Among 9 crystals that contain lead, a crystal with a maximum zone-centre phonon frequency without LO shift of 491.37 cm⁻¹, within 20.00 cm⁻¹, is sought. Each candidate is calculated in turn with MACE-MPA-0+D3(BJ) using MACE.

The table lists the mean nearest-neighbour distance of the candidates, as obtained in earlier calculations.

| candidate | structure | mean nearest-neighbour distance (Å) |
|---|---|---|
| ZnPb3O4 | P4mm | 2.229 |
| Pb2CO2 | I-4m2 | 2.189 |
| ZrPbBi2O6 | R3 | 2.214 |
| ZrTiPb2O6 | Fm-3m | 2.160 |
| Sr2HfPbO6 | P4/m | 2.192 |
| Hf2SiPbO8 | I-4m2 | 1.882 |
| RbPbI3 | cubic perovskite | 3.410 |
| SrAl2PbO6 | I-42m | 2.017 |
| Cs2PbSe3 | C2/m | 2.946 |

As a guide, earlier data on crystals that contain lead show that the maximum zone-centre phonon frequency without LO shift is mostly lower for those whose mean nearest-neighbour distance is larger.

Candidate 1 is Hf2SiPbO8, and the result is 912.36 cm⁻¹. The value lies above the target, so Cs2PbSe3, whose mean nearest-neighbour distance is larger at 2.946 Å, is calculated next. It gives 201.54 cm⁻¹. Since the value falls short of the target, a crystal with a smaller mean nearest-neighbour distance is chosen next. This is ZnPb3O4, at 2.229 Å, which gives 478.88 cm⁻¹. This lies inside the tolerance, which identifies this crystal as the one sought.